Search among 10 films with (001) faces that contain oxygen for an ionisation energy of 5.2 eV, tolerance 0.1 eV. Method: PBEsol in VASP, one candidate per run.

Earlier runs already give the mean nearest-neighbour distance for all candidates. See the table.

```
candidate       crystal structure                     film  mean nearest-neighbour distance (Å)
CaMgO4(001)                P2_1/c                   10.3 Å                               1.7251
HfTiO4(001)                  C2/m                   12.9 Å                               1.8946
NaClO3(001)                P2_1/m                    6.2 Å                               1.7049
ZnSn2O5(001)                 Cmcm                   15.4 Å                               1.9998
MgZnO2(001)              I4_1/amd                    4.3 Å                               2.1084
ZrSiO4(001)                     –    8 Å, O at the surface                               1.7366
Ti3Ta2O10(001)                  –   7 Å, Ta at the surface                               1.9000
SrO(001)                        –  13 Å, Sr at the surface                               2.5070
AgAsO2(001)                    C2                    6.3 Å                               1.8980
TaFeO4(001)                P2_1/c                    5.1 Å                               1.8746
```

Earlier results for films with (001) faces that contain oxygen show that a larger mean nearest-neighbour distance mostly goes with a lower ionisation energy. This guides the choice.

1. NaClO3(001) is calculated first and gives 6.8 eV.
2. Too high. We choose Ti3Ta2O10(001), with a larger mean nearest-neighbour distance of 1.9000 Å. It gives 3.7 eV.
3. A linear estimate puts the target at about 1.8056 Å in mean nearest-neighbour distance. The nearest candidate left is TaFeO4(001), with 1.8746 Å. Result: 6.0 eV.
4. The result is above target. We move to a larger mean nearest-neighbour distance and pick AgAsO2(001) (1.8980 Å). Result: 5.2 eV.

This crystal fits the target 5.2 eV. The search ends here, after four runs.